For AlCdS2Cl (P2/m), we look for the pressure that gives a band gap of 2.01 eV, to within 0.01 eV. Each run is an r2SCAN calculation in GPAW 26.7.0. Only the settings 0, 1.5, 3 and 4.5 GPa are open to calculation, and no values in between can be tried.

The first run, at 0 GPa, gives 1.80 eV.

Starting at an end of the range gave a value that was too low. That leaves a single direction to search in, and the next choice is 1.5 GPa. It yields 1.87 eV.

By a straight-line estimate from the two latest runs, we need about 4.5 GPa. The closest setting is 4.5 GPa, which gives 2.01 eV.

This is within the tolerance, and the search ends here after three runs.